# Share of Sc replaced by Ga required for a target lattice parameter a in Sc3AlO6 (R3)

The aim was a lattice parameter a of 5.076 Å for Sc3AlO6 (R3), with a tolerance of 0.010 Å, reached by varying the share of Sc replaced by Ga. All runs were done in SIESTA at the PW91 level. Runs were available for 0, 33.3, 66.7 and 100 %, and only for these.

The first run, at 100 %, gave 5.013 Å. The value from the first run was too low. That run had used an extreme setting, so all remaining settings lay on one side of it, and 33.3 % came next, giving 5.170 Å. Taking a straight line through the previous two runs, the target lay at about 73 %. 66.7 % was the nearest setting available and gave 5.083 Å. This was within the tolerance, and the search ended after three runs.